For Ta5NbRu6 (C2/m), the aim is to find the pressure at which the lattice parameter b becomes 4.262 Å, within 0.002 Å. This was done with PBEsol, using VASP. Keep in mind that we can run it at 0, 2, 4 and 6 GPa, and at no other setting.

I started at 6 GPa, which gave 4.252 Å. Up to now the value is too low. It is known that pressure usually shortens the lattice parameters. Following that, the search moves on to 2 GPa, where the result is 4.272 Å. Going by a straight line through the last two points, the target should be reached near 4.0 GPa. The nearest available setting, 4 GPa, gave 4.262 Å. That meets the target within the tolerance, so there was no need to go further. In all, the search used three runs.